I look among 13 crystals of the Cu3Au type for one with a longitudinal speed of sound of 3.58 km/s within 0.09 km/s, calculating each candidate in turn with PET-OMat-S in UPET 0.3.1.

For all candidates, the mean atomic mass is known in advance:

```
candidate  mean atomic mass (u)
ScNi3                      55.3
Au3Pd                     174.3
FeNi3                      58.0
Co3Au                      93.4
TiAl3                      32.2
Fe3Ru                      67.2
ScPd3                      91.1
AuPt3                     195.6
Li3Cu                      21.1
Cu3Ir                      95.7
ScPt3                     157.5
Fe3Ni                      56.6
TaRu3                     121.0
```

In earlier results for crystals of the Cu3Au type, the longitudinal speed of sound mostly falls as the mean atomic mass rises, so a higher mean atomic mass points to a lower longitudinal speed of sound. I picked candidates on that basis.

The first candidate is Co3Au, with a longitudinal speed of sound of 4.92 km/s. The result is too high. I move to a higher mean atomic mass and try ScPt3 (157.5 u), which gives 4.32 km/s. Since the value is above the target, I choose AuPt3, whose mean atomic mass is higher at 195.6 u. Its result is 3.56 km/s. It matches the target of 3.58 km/s, so the search ends with this crystal.